**The volume per atom of Ge (diamond) as a function of biaxial strain in the (110) plane**

The target is a volume per atom of 22.80 Å³ for Ge (diamond), within 0.05 Å³. We calculate with WC in SIESTA to locate the biaxial strain in the (110) plane that gives it. Runs are available at -3, -2, -1 and 0 % and at no other setting.

A first calculation at 0 % gives 23.50 Å³.

It is known that stretching a crystal usually gives it more volume. As the present result is too high, the search continues with -2 % and finds 22.83 Å³.

The value is close enough to the target, so the search concludes after two runs.